Calculations with PBE in VASP 6.6.1 are used to find the pressure at which FeNi5 (P-3m1) has a density of 8.809 g/cm³. A deviation of up to 0.020 g/cm³ is accepted. The available settings are 0, 2, 4, 6 and 8 GPa, and no others can be run.

At 0 GPa, the first value is 8.775 g/cm³.

The current result is too low, and pressure raises the density. The search therefore continues with 2 GPa, which gives 8.864 g/cm³.

No available setting meets the target. The neighbouring settings 0 GPa and 2 GPa give results on either side of 8.809 g/cm³, but both miss the tolerance. Closest is 0 GPa, at 8.775 g/cm³. Linear interpolation puts the target at about 0.8 GPa.